### Screening sheets that contain bromine for a given electron affinity

Among 11 sheets that contain bromine, which has an electron affinity of 4.379 eV, within 0.040 eV? To find out, we calculated the electron affinity of one candidate at a time with rev-vdW-DF2 in Quantum ESPRESSO. Below, the candidates are listed together with their band gap from earlier calculations.

```
candidate	form	band gap (eV)
WBr2O2	single layer	0.65
La2GeBr2	2 layers	0.39
Ge2BrN	2 layers	1.00
CdBr2	parallel, Br over Br	2.96
GaSBr	single layer	1.36
GePbPBr	2 layers	0.61
Cd3Br4Cl2	single layer	3.30
PbBrF	2 layers	2.74
PbBr2	turned 180°, Br over Pb	2.66
InBr3	2 layers	2.56
InBr	2 layers	1.49
```

The choice is guided by earlier results for sheets that contain bromine: those with a larger band gap mostly have a smaller electron affinity. Starting with Ge2BrN, we obtain an electron affinity of 4.574 eV. The value lies above the target. A crystal with a larger band gap is therefore next: GaSBr, whose band gap is 1.36 eV. It gives 5.177 eV. For GaSBr, the value moved away from the target instead of toward it. Clearly the band gap is not the only factor, but the search goes on. Since the result is too high, we moved to a larger band gap and calculated InBr3 (2.56 eV), obtaining 4.800 eV. This is too high, so the next candidate should have a larger band gap. We chose Cd3Br4Cl2, with a band gap of 3.30 eV, which gives 4.225 eV. From the last two results, a straight line suggests a band gap of about 3.10 eV. The nearest candidate still available is CdBr2, with 2.96 eV, and its result is 4.383 eV. That matches the target of 4.379 eV, so this is the crystal sought, found after five runs.